A wanted maximum atomic spin moment for FeCo2 (C2/m), reached by changing the biaxial strain in the (001) plane

At which biaxial strain in the (001) plane does the maximum atomic spin moment of FeCo2 (C2/m) come to 2.462 μB? The tolerance is 0.010 μB. Runs are done with PBEsol in FLEUR MaX-R8.1. The choice is limited to -1.5, 0, +1.5 and +3 %. Runs at other settings are not possible.

Run 1, at 0 %: 2.491 μB. The value lies above the target. A second run at −1.5 % should show the direction. It gives 2.427 μB. The target 2.462 μB lies between the results for −1.5 % and 0 %. These two are neighbours among the available settings. Both results are outside the tolerance. The closest is 0 %, at 2.491 μB. Linear interpolation puts the target at about −0.7 %.